Screening crystals that contain bismuth for a target shear modulus

The task is to identify, among 14 crystals that contain bismuth, one with a shear modulus of 21 GPa within 2 GPa. Calculations with SevenNet-0 in SevenNet 0.13.0 are carried out for one candidate at a time.

For each candidate, the formation energy has been determined in earlier calculations. These values are as follows.

```
candidate,formation energy (eV/atom)
GaBi3O6 (R3),-1.3374
Sn4Bi3SbO14 (R-3m),-1.4961
Ca8Bi3SbO2 (Amm2),-1.5605
Bi4IBr3O4 (Pm),-1.0815
Bi4SbIO4 (C2/m),-0.8369
LaGa2BiO6 (P-3m1),-2.0569
NiBi2 (C2/m),-0.0755
Mn2NiCuBiSb (P-4m2),0.0439
KHf2BiO6 (P4/mmm),-2.6672
Li3Al2Bi2 (C2/m),-0.2175
TaSn2BiO6 (R-3),-1.7412
SrLa3Bi2 (Immm),-0.6868
SrVBi2 (I4/mmm),-0.2424
Sr2Ca2Bi2O (Imm2),-1.5026
```

For crystals that contain bismuth, a higher formation energy has mostly been accompanied by a lower shear modulus in earlier results. This relation is used to direct the search. The search started from LaGa2BiO6, for which the calculated shear modulus is 40 GPa. Because the result is too high, a candidate with a higher formation energy followed, namely Sn4Bi3SbO14 with −1.4961 eV/atom. The calculated value is 66 GPa. For Sn4Bi3SbO14, the rule of thumb did not hold: the result moved away from the target. Evidently more than the formation energy is involved, and the search proceeds. Because the result is too high, a candidate with a higher formation energy followed, namely Mn2NiCuBiSb with 0.0439 eV/atom. The calculated value is 22 GPa. The result matches the target of 21 GPa, so this is the crystal that was looked for.